**Tuning the volume per atom of ScAs (rock salt) by biaxial strain in the (001) plane**

Calculations with PBE, done in GPAW 26.7.0, are used to find the biaxial strain in the (001) plane at which the volume per atom of ScAs (rock salt) comes to 20.6 Å³, within a tolerance of 0.1 Å³. For reference, the available settings are -2, -1, 0, +1 and +2 %, and no others.

Starting at −1 %, the calculation gives 20.3 Å³.
So far the result is too low, and stretching a crystal usually gives it more volume. The search therefore continues with 0 %, and the value becomes 20.6 Å³.
The result meets the target within the tolerance, which ends the search after two runs.